B2PN (P-4m2): solving for the strain along [001] under uniaxial stress that yields a given uniaxial stress

The question here is at which strain along [001] under uniaxial stress the uniaxial stress of B2PN (P-4m2) reaches -2.63 GPa, within 0.50 GPa. We answer it with r2SCAN calculations in GPAW. The set of settings that can be run is fixed to -1, -0.5, +0.5 and +1 %.

At +0.5 %, the first calculation comes out at 2.39 GPa.

We know that more stretching needs more tensile stress. With the current value too high, the workflow steps to -1 % and obtains -4.77 GPa.

From the last two runs, a linear estimate lands at about -0.55 %. The closest setting we have is -0.5 %. There the value is -2.39 GPa.

The result falls within the tolerance, which completes the search.